The task is to find the biaxial strain in the (001) plane at which GaAg6Sn (Pmm2) has a density of 9.47 g/cm³, to within 0.02 g/cm³. I use PET-MAD-S 1.6 in UPET for the runs. Runs are possible at -1.5, 0, +1.5 and +3 %, and at no settings outside this list.

At 0 %, the first calculation yields 9.67 g/cm³.

The value so far is too high. Since stretching a crystal usually lowers its density, I moved to +1.5 %, which gave 9.56 g/cm³.

A linear estimate from the last two runs puts the target near +2.7 %, so I run at +3 %, the closest setting available. It gives 9.46 g/cm³.

With that, the target is met and no further runs are needed.